Screening crystals of space group P6_3/mmc for a set value of minimum direct gap

The goal is a crystal with a minimum direct gap of 2.052 eV, within 0.080 eV, from among 9 crystals of space group P6_3/mmc. Each candidate is computed separately using PBE+D3(BJ) in CP2K. For each candidate, the formation energy is already available from previous calculations.

| candidate | formation energy (eV/atom) |
|---|---|
| MgO | −2.65 |
| NaS | −0.98 |
| AlN | −1.45 |
| SnC | 1.44 |
| CuBr | −0.34 |
| AlInO3 | −2.31 |
| AlInS3 | −0.88 |
| GaS | −0.78 |
| SrSnO3 | −1.88 |

For crystals of space group P6_3/mmc, earlier results indicate that the minimum direct gap is mostly smaller where the formation energy is higher. This serves as a guide. The calculation for NaS, the first candidate, yields 1.260 eV. This is too low, so a crystal with a lower formation energy is next: SrSnO3, with −1.88 eV/atom. It gives 2.029 eV. This is the crystal sought. The search ends after two runs.